Target: surface energy of 2.44 J/m² (tolerance 0.10 J/m²). Candidates: 14 films with (001) faces. Method: PET-OMat-S, UPET, one candidate per run. Earlier calculations give the following mean nearest-neighbour distance for each candidate.

```
candidate     crystal structure    film  mean nearest-neighbour distance (Å)
CrGeTe2(001)               Pnnm   4.1 Å                               2.7599
GeO2(001)              I4_1/amd   6.8 Å                               1.9126
CdCl2(001)                 Pnnm   7.8 Å                               2.5540
Al9Ir2(001)              P2_1/c   4.4 Å                               2.4541
Ta2WSi6(001)               C222  13.0 Å                               2.5545
Co(001)                     fcc   3.5 Å                               2.3897
CoMoSi(001)                Pnma  10.4 Å                               2.3543
InI(001)                   Cmcm   9.3 Å                               3.2302
OsSbS(001)               P2_1/c   8.7 Å                               2.3906
CuAuSn(001)              I4/mmm  12.8 Å                               2.7509
MnSi(001)                 P2_13   6.8 Å                               2.3538
FeNiSi2(001)               P2_1  13.4 Å                               2.2918
FeAsS(001)               P2_1/c   8.0 Å                               2.2029
MgTa2O6(001)           P4_2/mnm   4.6 Å                               1.8802
```

Earlier results for films with (001) faces show that those with a larger mean nearest-neighbour distance mostly have a lower surface energy. This guides the choice of candidates.

For CuAuSn(001), the first candidate, the calculation gives 0.63 J/m².

Below target. A candidate with a smaller mean nearest-neighbour distance is taken: FeAsS(001), mean nearest-neighbour distance = 2.2029 Å, giving 0.97 J/m².

The result falls short of the target. The next choice, MgTa2O6(001), has a smaller mean nearest-neighbour distance of 1.8802 Å and gives 2.49 J/m².

Search complete: this crystal meets 2.44 J/m².